To find the biaxial strain in the (0001) plane that brings the density of Si3N4 (P6_3/m) to 3.138 g/cm³ (within 0.006 g/cm³), I ran a series of PET-OMat-S calculations in UPET. The only settings I can do runs at are 0, +0.75, +1.5 and +2.25 %.

I started at +0.75 % and got 3.098 g/cm³. The result so far is too low, and stretching a crystal usually lowers its density. That points to 0 %, and the run there gave 3.135 g/cm³. That meets the target within the tolerance, after two runs.